**Finding the biaxial strain in the (010) plane that gives Ag3Sb (Pmmn) the wanted density**

At which biaxial strain in the (010) plane does Ag3Sb (Pmmn) have a density of 9.74 g/cm³? We accept a deviation of 0.01 g/cm³. The calculations use PBEsol in VASP. Pick the setting from this list: 0, +1, +2 and +3 %. Other values cannot be run.

We start at +3 %. The result is 9.64 g/cm³.

So far the result is too low. We use a known fact here: stretching a crystal usually lowers its density. This points to +2 %, which gives 9.74 g/cm³.

We are close enough to 9.74 g/cm³ now, so we stop. In total we made two runs.